We sought the biaxial strain in the (001) plane at which the mean nearest-neighbour distance of CrFeCl4 (Cm) reaches 2.4249 Å, within 0.0020 Å, using rev-vdW-DF2 calculations in VASP. Only the settings -2.4, -1.2, 0, +1.2 and +2.4 % are accessible in the present set of runs.

Our initial setting of +2.4 % gives 2.4336 Å.

At this stage the result was too high. It is known that stretching a crystal usually moves its atoms apart, so 0 % was chosen next, giving 2.4174 Å.

The linear estimate from the last two runs is about +1.1 %. Choosing the nearest setting, +1.2 %, gives 2.4254 Å.

This lies within the tolerance, and the search for 2.4249 Å ended after three runs.